Using the unnamed code with rVV10, we search for the share of S replaced by Se that brings the lattice parameter c of SiS2 (CdI2 type) to 5.84 Å within 0.01 Å. Runs can be carried out only at 0, 25, 50, 87.5 and 100 %, with no intermediate settings.

The search begins at 87.5 %, with a result of 6.12 Å. The value is too high. To learn which way to move, a second run at 100 % is made, giving 6.14 Å. That step was in the wrong direction. A run on the opposite side, at 25 %, yields 5.95 Å. The last step went in the right direction but not far enough, so 0 % is next. It gives 5.84 Å. No further adjustment is required, as this result meets the tolerance.